We want the pressure at which NaInSe2 (R-3m) has a lattice parameter a of 3.9790 Å. A deviation of up to 0.0040 Å is acceptable. The calculations use PBE+D3 in VASP. Only the settings 0, 1, 2 and 4 GPa are open to us.

First run: at 2 GPa, the result is 3.9587 Å. So far the value is too low. We know that pressure usually shortens the lattice parameters. The search therefore moves to 1 GPa. The result is 3.9807 Å. The result is close enough to 3.9790 Å. The search is complete after two runs. Interpolation gives about 1.08 GPa as the setting for exactly 3.9790 Å.